This search asks which strain along [100] under uniaxial stress gives Si3Ge (Cm) a mean nearest-neighbour distance of 2.3628 Å, to within 0.0010 Å. Each step is a PBEsol calculation in GPAW 26.7.0. Only the settings -1.5, -0.75, 0, +0.75 and +1.5 % are available for calculation.

Starting at +1.5 %, we get 2.3726 Å. The current value is too high. It is known that stretching a crystal usually moves its atoms apart, so the search shifts to +0.75 % and finds 2.3681 Å.

Drawing a straight line through the two latest points puts the target near -0.13 %. At 0 %, the nearest setting we can use, the value is 2.3627 Å. That is within the tolerance, so the search stops here.

The table that follows brings the runs together in the order in which we performed them.

```
strain (%),mean nearest-neighbour distance (Å)
1.5,2.3726
0.75,2.3681
0,2.3627
```